The question is at which strain along [001] under uniaxial stress the density of ScInN2 (P4/mmm) reaches 6.228 g/cm³, within 0.004 g/cm³. Calculations with PBE in SIESTA 5.4.2 answer it. Calculations are available only at 0, +1, +2 and +3 %, so the answer must be chosen from these settings.

The search begins at 0 % with a value of 6.255 g/cm³. Because stretching a crystal usually lowers its density, a value that is too high calls for a move to +2 %. That setting gives 6.198 g/cm³. A linear estimate from the last two results puts the target at about +0.9 %, so the run is made at +1 %, the closest setting available, and gives 6.227 g/cm³. With this result inside the tolerance, the search stops.